Calculations with PBE, run in VASP, are used here to find which of 13 crystals that contain indium has a density of 6.8 g/cm³, within a tolerance of 0.1 g/cm³, testing one candidate at a time.

To guide the choice, the table below gives the mean atomic mass of each candidate, which is known in advance.

```
candidate           mean atomic mass (u)
NbIn2S3 (P-4m2)                       70
Al3InN4 (Pmn2_1)                      31
In6O (P4/mmm)                        101
In3As (P4/mmm)                       105
InSb3 (Cu3Au type)                   120
InCu3O3 (P4/mmm)                      50
In3S2 (R-3m)                          82
In4Bi3P (I-42m)                      140
AlIn2Sb2As (Cmmm)                     96
GaInPb3 (R3m)                        161
Al5Ga4In2BP12 (P1)                    43
InRu2 (P-4m2)                        106
GaInSe (Immm)                         88
```

In earlier results for crystals that contain indium, the mean atomic mass and the density have mostly risen together, so that a higher mean atomic mass meant a higher density. The search follows this trend.

The calculation for Al5Ga4In2BP12, the first candidate, gives 3.4 g/cm³. The last result lies below the target, which calls for a higher mean atomic mass. The candidate InSb3, at 120 u, yields 7.2 g/cm³. A straight line through the last two results puts the target at a mean atomic mass of about 112 u. Of the candidates left, InRu2 comes nearest (106 u), and it gives 10.1 g/cm³. Contrary to what the mean atomic mass suggested, InRu2 takes the result further from the target. The rule of thumb has its limits, and we carry on. To bring the value down toward the target, we take InCu3O3, with a lower mean atomic mass of 50 u. Its result is 5.6 g/cm³. Following a straight line through the latest pair of results gives a mean atomic mass of about 65 u. At 70 u, NbIn2S3 is the closest candidate left, and it gives 5.4 g/cm³. Against expectation, the result for NbIn2S3 is further from the target than before. The mean atomic mass is only part of the story, and the search proceeds. To bring the value up toward the target, we take In6O, with a higher mean atomic mass of 101 u. Its result is 6.8 g/cm³. This is close enough to the target of 6.8 g/cm³, so this crystal is the one the search was looking for, found after six runs.